### Searching crystals that contain indium for a given Fermi velocity

Search among 13 crystals that contain indium for a Fermi velocity of 11.8 ×10⁵ m/s, within 0.3 ×10⁵ m/s. Each Fermi velocity is calculated separately, with PBEsol in Quantum ESPRESSO 7.5. The mean atomic mass is known for all of them. It is listed below.

\begin{tabular}{lr}
\hline
candidate & mean atomic mass (u) \\
\hline
InNi (WC type) & 86.8 \\
In2Ag (C2/m) & 112.5 \\
InBi (Pmmn) & 161.9 \\
ScInNi2 (Heusler) & 69.3 \\
InAgSeS (R3m) & 83.4 \\
InPtSn (half-Heusler) & 142.9 \\
InAu3 (Pmm2) & 176.4 \\
InSe (rock salt) & 96.9 \\
InS (rock salt) & 73.4 \\
LaGaIn (P-6m2) & 107.8 \\
In2Pd (antifluorite) & 112.0 \\
InPd (R-3m) & 110.6 \\
InW3 (Fm-3m) & 166.6 \\
\hline
\end{tabular}

Among crystals that contain indium, earlier results link the two properties. When the mean atomic mass is higher, the Fermi velocity is mostly higher. The choice follows this.

The search begins with InAgSeS, whose Fermi velocity is 4.0 ×10⁵ m/s. The result is below the target. So the next pick is InAu3, with a higher mean atomic mass of 176.4 u. It gives 11.6 ×10⁵ m/s. The tolerance is met, so this is the crystal we wanted.